At which share of Ga replaced by Al does the lattice parameter b of GaInSeS (Pm) reach 3.820 Å, within 0.001 Å? This is answered by calculations with MACE-MPA-0+D3(BJ) in MACE. The admissible settings are 0, 25, 50, 75 and 100 %, and no values between them are computed.

We begin at 50 %, which yields 3.813 Å. With the value below the target and no trend yet known, the next run is at 25 %. It yields 3.820 Å. This is within the tolerance, so the search ends.